Finding the biaxial strain in the (001) plane that gives SnO2 (rutile) its target minimum direct gap

We want the biaxial strain in the (001) plane at which the minimum direct gap of SnO2 (rutile) comes to 1.920 eV, give or take 0.020 eV. Calculations with G0W0@PBE in VASP should tell us. All structures used here come from an earlier relaxation with PBEsol. The settings available for runs are 0, +1.5, +3 and +4.5 %, and only those.

First up is 0 %, giving 2.277 eV. Run one was already at the end of the range, and the value was too high. That leaves one direction to go, so the next run used +1.5 %. Result: 2.070 eV. A linear estimate from the last two points puts the target near +2.6 %, so we run the closest setting, +3 %, and get 1.914 eV. That result is within the tolerance, which wraps up the search after three runs.